Matching a chosen mean nearest-neighbour distance within crystals of 5 elements

Of 10 crystals of 5 elements, one is sought whose mean nearest-neighbour distance is 2.408 Å, within 0.030 Å. Runs use HSE06 in VASP 6.6.1, one candidate after another. The candidates, with their known mean atomic mass:

| candidate | structure | mean atomic mass (u) |
|---|---|---|
| Ca2Pb2BiSbS | I4mm | 122.48 |
| Na2MgSnSe3S | Cm | 57.25 |
| YScAlInN4 | P2/m | 41.46 |
| ZnCuAgSiSe4 | I-4 | 72.60 |
| Cd4Si3GeAs4P4 | P1 | 64.38 |
| Cd4SiGe3As4P4 | P1 | 69.95 |
| ZnHg3TeSe2S | Amm2 | 123.09 |
| AlIn2Si3C3N3 | P31m | 34.91 |
| Ga6Cu2AsP3Te4 | Fmm2 | 76.48 |
| ZrHfSiGeO8 | I-4m2 | 41.54 |

In earlier results for crystals of 5 elements, the mean nearest-neighbour distance was mostly larger where the mean atomic mass was higher. This rule, limited to crystals of 5 elements, informs the selection.

The first candidate is Ga6Cu2AsP3Te4, with a mean nearest-neighbour distance of 2.462 Å. Too high. The next candidate should have a lower mean atomic mass, so ZnCuAgSiSe4 (72.60 u) is tried. It gives 2.382 Å. Having found the crystal that meets the target, the search stops after two runs.